WC calculations in SIESTA are used to identify, among 12 crystals that contain arsenic, a crystal whose density of states near the Fermi level equals 0.61 states/eV per atom within 0.03 states/eV per atom. One candidate is calculated at a time. The crystal structures had been relaxed beforehand with r2SCAN.

Known values of the mean atomic mass are given for all candidates in the following table.

| candidate | structure | mean atomic mass (u) |
|---|---|---|
| Ta2Nb3As5 | C2/m | 101.5 |
| MoAs | Pnma | 85.4 |
| Zn3As2 | Pn-3m | 69.2 |
| TaNbBiAs | Cm | 139.4 |
| LaLuBiAs | R3m | 149.4 |
| BaRh2As2 | I4/mmm | 98.6 |
| AlGa4As4N | R3m | 62.0 |
| TaNbAs2 | R-3m | 105.9 |
| AlGa3As2N2 | Cmm2 | 51.8 |
| Nb2AsP | Imm2 | 72.9 |
| SrCuAs | P6_3/mmc | 75.4 |
| Ga4SbAs4N | R3m | 71.4 |

Among crystals that contain arsenic, a higher density of states near the Fermi level has mostly been found together with a higher mean atomic mass in earlier work. The selection is guided accordingly.

For Zn3As2, chosen as the starting candidate, the density of states near the Fermi level is found to be 0.18 states/eV per atom.

The result lies below the target, and the next candidate is therefore TaNbAs2, whose mean atomic mass is higher at 105.9 u. A value of 0.88 states/eV per atom is obtained.

Linear estimation based on the last two results indicates a mean atomic mass of roughly 91.7 u. The candidate nearest to this, MoAs at 85.4 u, results in 0.61 states/eV per atom.

This result is within the tolerance, so this crystal was identified as the one sought.